The task is to find the biaxial strain in the (001) plane at which GaIn3P4 (Pmm2) has a band gap of 0.470 eV, to within 0.010 eV. The calculations use PBEsol in VASP 6.6.1. The choice of settings is limited to -1.5, 0, +1.5 and +3 %.

Starting at 0 % gives 0.721 eV. Since the value is too high and the direction is unknown, we try -1.5 %. This gives 0.750 eV. The result moved away from the target, so we switch to +1.5 % on the other side and get 0.640 eV. The last step went the right way but not far enough. The next run, at +3 %, gives 0.476 eV. The deviation from the target of 0.470 eV is within the tolerance, so no further runs are needed.